# Exercise: setting the transverse strain of Al4In3As4P3 (R3m) by changing the strain along [0001] under uniaxial stress

In this exercise, we look for the strain along [0001] under uniaxial stress at which Al4In3As4P3 (R3m) has a transverse strain of 0.340 %, to within 0.030 %. The calculations use PET-OMat-S in UPET. The settings you can choose from are -1.6, -0.8, +0.8 and +1.6 %, and nothing in between can be run.

The first run, at +0.8 %, gives -0.171 %. At this point the result is too low, and a crystal that is stretched in one direction usually shrinks across it. The search therefore continues with -0.8 %, which yields 0.171 %. Fitting a straight line through the last two runs gives about -1.59 % for the target. The next run is therefore at -1.6 %, the nearest available setting, and gives 0.353 %. We are within the tolerance now, so the search stops here after three runs.